### Biaxial strain in the (001) plane as a means of setting the mean nearest-neighbour distance of CsSnI2Br (P4/mmm)

Using VASP and LDA, a series of runs was performed on CsSnI2Br (P4/mmm) to locate the biaxial strain in the (001) plane at which its mean nearest-neighbour distance equals 3.2098 Å within 0.0020 Å. The setting may take the values 0, +0.8, +1.6 and +2.4 % and no others.

The first run, at +1.6 %, gives 3.1968 Å.

So far the value is too low. It is known that stretching a crystal usually moves its atoms apart. The search therefore continues with +2.4 %, and the result is 3.2095 Å. The tolerance is satisfied with this run, which concludes the search after two runs.